Among 9 crystals that contain silver, we search for one with an elastic constant C12 of 108.34 GPa within 3.00 GPa. Candidates are computed one by one using PET-OMAD-S in UPET. The table below lists the formation energy of each candidate, known from earlier calculations.

```
candidate,formation energy (eV/atom)
HfInAg2 (Heusler),-0.09
Rb3Ag3Bi2 (P-6m2),0.14
In2AgSn2 (I4/mmm),0.00
Mg2AlAgSe4 (I-42m),-0.89
AlAg2Ru2As (P4mm),0.03
GaAgTe2 (I-42d),-0.21
Li2AgSn (Heusler),-0.32
Ga4Ag3 (I4/mmm),0.01
LiMgAgSn (F-43m),-0.29
```

Guided by earlier results for crystals that contain silver, in which a higher formation energy mostly accompanies a higher elastic constant C12, the search picks candidates accordingly.

Starting with Ga4Ag3 yields 60.87 GPa. Since the value is too low, Rb3Ag3Bi2 is tried next, having a higher formation energy of 0.14 eV/atom. It yields 108.42 GPa. Since this agrees with the target of 108.34 GPa, the search ends with this crystal.